We run VASP with PBEsol at several values of the share of Sr replaced by Pb until the band gap of SrSe (rock salt) lies within 0.09 eV of 0.74 eV. We restrict the calculations to the settings 0, 25, 50, 75 and 100 %, since the setup admits no others.

We start at 25 % and obtain 1.28 eV. This is too high, and one run does not show which way to go, so we make a second run at 75 %. It gives 0.31 eV. A linear estimate from the last two runs places the target near 53 %. We run at 50 %, the closest setting available, and obtain 0.75 eV. The target is met at 50 %, with 0.75 eV. In total we use three runs.